This search looks for the thickness of a film with (110) faces that gives ZrOs (CsCl type) a density of states near the Fermi level of 0.699 states/eV per atom, to within 0.020 states/eV per atom. Each run is an r2SCAN calculation in the unnamed plane-wave code. Calculations are available only at 7, 9.3, 11.6 and 13.9 Å.

The first run is made at 7 Å. The result is 0.865 states/eV per atom.

A result that is too high at an extreme setting leaves settings on one side only. The search therefore continued with 11.6 Å. This run gave 0.613 states/eV per atom.

The runs at 7 Å and 11.6 Å enclose the target. The next run, at 9.3 Å, gives 0.703 states/eV per atom.

The result lies within the tolerance. No further runs were needed.

Each run described above is listed below. The rows follow the order of the runs.

```
thickness (Å)  DOS within 0.2 eV of the Fermi level (states/eV per atom)
7                                                                  0.865
11.6                                                               0.613
9.3                                                                0.703
```